### Finding the right pressure for a target density of HgPbSeS (Pmm2)

Using PBEsol in VASP 6.6.1, we search for the pressure that gives HgPbSeS (Pmm2) a density of 9.385 g/cm³, within a tolerance of 0.050 g/cm³. Calculations can be done at 0, 1.5, 3, 4.5 and 6 GPa and at no other settings.

Starting at 0 GPa, we obtain 8.523 g/cm³. The current value is too low. From physics, pressure raises the density, so the search moves on to 3 GPa. The result is 9.220 g/cm³.

Right direction, too small a step. Going on to 6 GPa gives 9.566 g/cm³. The last two runs, joined by a straight line, point to roughly 4.4 GPa. We take 4.5 GPa, the nearest option, which gives 9.398 g/cm³. This lands close enough to 9.385 g/cm³, and we stop.